### Finding the pressure that gives Mg2TeS (P4/mmm) its target lattice parameter a

At which pressure does the lattice parameter a of Mg2TeS (P4/mmm) hit 3.9872 Å, within 0.0070 Å? We find out by running r2SCAN calculations in VASP. Keep in mind that the calculations can only be done at 0, 2, 4 and 8 GPa.

Starting point: 2 GPa, which gives 3.9419 Å. So far the result is too low. We know that pressure usually shortens the lattice parameters, so that points to 0 GPa as the next setting. It gives 3.9830 Å. That is inside the tolerance, so the search stops here after two runs.